## Selection among crystals that contain nitrogen by minimum direct gap

Problem: which of 12 crystals that contain nitrogen has a minimum direct gap of 0.46 eV within 0.08 eV? The minimum direct gap is calculated one candidate at a time with PW91 in Quantum ESPRESSO.

The following table gives the known mean atomic mass of all candidates.

```
candidate	structure	mean atomic mass (u)
Sc2GaInN4	Pmm2	41
GaInN2	R-3m	53
ScAlN2	R-3m	25
InAlN2	P3m1	42
GaN	wurtzite	42
YSc2InN4	Pmm2	44
YN	rock salt	51
Hf3N4	I-43d	84
Si3N4	I-43d	20
InBN2	P3m1	38
InBN2	R-3m	38
Ca3SbN	Pm-3m	51
```

Rule from earlier results, limited to crystals that contain nitrogen: a higher mean atomic mass mostly goes with a smaller minimum direct gap. This rule guides the choice.

Starting with YSc2InN4, the calculated minimum direct gap is 0.78 eV. The result exceeds the target. The next candidate has a higher mean atomic mass: YN (51 u), giving 0.61 eV. A straight line through the last two results puts the target at a mean atomic mass of about 57 u. Of the crystals left, GaInN2 comes nearest, with 53 u, and gives 0.49 eV. This crystal is the one sought, and the search ends after three runs.